The shear modulus of crystals of three elements: finding a match to a target

With SevenNet-0 in SevenNet, the shear modulus of 11 crystals of three elements is calculated in turn to find one within 3.00 GPa of 100.64 GPa. Earlier calculations supply the following values of volume per atom:

```
candidate	structure	volume per atom (Å³)
Sr2MgSb2	Cmc2_1	34.66
K2IBr	P4/mmm	36.76
AlCoNi	P3m1	11.78
Ga5SbP4	I-4m2	22.21
CrFe8W3	P3m1	12.02
CoPt3Si4	P2_1/m	14.55
Al5CoCu3	P2/m	15.46
Mg4ZnO5	R-3m	9.75
YNbO4	P-1	12.92
Hf2TiN2	R3m	13.26
MgGeO3	Pnma	9.57
```

Among crystals of three elements, a larger volume per atom mostly goes with lower values of shear modulus, according to earlier results. The search uses this.

The first candidate is Sr2MgSb2, with a shear modulus of 12.25 GPa. Too low. Moving to a smaller volume per atom, the next candidate is MgGeO3 (9.57 Å³), which yields 100.51 GPa. Being close enough to 100.64 GPa, this crystal ends the search.